The task is to find the pressure at which Ni2Ir2SiGe3 (Pm) has a volume per atom of 13.518 Å³, within 0.060 Å³. I use PET-OMat-S calculations in UPET for it. I can run the calculations at 0, 4, 8, 12 and 16 GPa and at no other settings.

The first run, at 0 GPa, gives 14.440 Å³. So far the value comes out too high. I choose 4 GPa next because pressure lowers the volume per atom, and it gives 14.094 Å³. Drawing a straight line through the last two results, I expect the target near 10.7 GPa. I run the nearest available setting, 12 GPa, and get 13.525 Å³. It falls within the tolerance, which ends the search after three runs.